Screening sheets that contain tin for a given electron affinity

Among 12 sheets that contain tin, a crystal with an electron affinity of 2.508 eV is sought, with a tolerance of 0.100 eV. Each candidate is calculated in turn, using r2SCAN+rVV10 in VASP.

The candidates are listed below together with their band gap. Each value is taken from earlier calculations.

| candidate | form | band gap (eV) |
|---|---|---|
| Zr2HfSnSe8 | single layer | 0.5 |
| MgSnP2S6 | single layer | 2.1 |
| GeSnSeS | 2 layers | 1.1 |
| ZrHfSn2Se8 | single layer | 0.9 |
| PtSnSe2S2 | 3 layers | 1.2 |
| Sn2TeSe | 2 layers | 1.0 |
| SnSe | single layer | 1.4 |
| PtSnSe4 | single layer | 1.0 |
| HfSnO3 | 2 layers | 2.7 |
| SnSb2Te4 | 2 layers | 0.5 |
| SnSe2 | 4 layers | 1.0 |
| SnPHO3 | 2 layers | 4.0 |

The choice of candidates rests on earlier results for sheets that contain tin. In these, the electron affinity is mostly smaller where the band gap is larger.

Beginning with GeSnSeS, the calculated electron affinity is 3.851 eV. Since the result lies above the target, a crystal with a larger band gap is taken next: MgSnP2S6, at 2.1 eV, which gives 3.713 eV. Since the result is too high, HfSnO3 is chosen next for its larger band gap of 2.7 eV. It yields 2.526 eV. This value is within the tolerance. The search thus ends after three runs with this crystal.